The question is at which biaxial strain in the (001) plane the volume per atom of Zr2HfTiO8 (I-42m) reaches 10.919 Å³, within 0.020 Å³. I answered it with PBEsol+U calculations in SIESTA. At the moment the only settings I can compute are 0, +0.75, +1.5 and +2.25 %.

The first run, at +2.25 %, gives 11.270 Å³. The current value is too high. The relevant fact here is that stretching a crystal usually gives it more volume. Following it, the next setting is +1.5 %. That run gives 11.150 Å³. The linear estimate from the last two runs is about +0.06 %. I used 0 %, the closest setting, and got 10.912 Å³. That is within the tolerance, so the search stops here.